The question is at which biaxial strain in the (0001) plane the density of InAlN2 (R-3m) reaches 6.69 g/cm³, within 0.02 g/cm³. Calculations with PET-OMat-S in UPET provide the answer. Calculations are available only at -1, 0, +1 and +2 %, so the search is confined to these settings.

At 0 %, the initial run yields 6.59 g/cm³. It is known that stretching a crystal usually lowers its density. As the result so far was too low, the search continued with -1 %, yielding 6.70 g/cm³. That result falls within the tolerance, which brought the search to an end.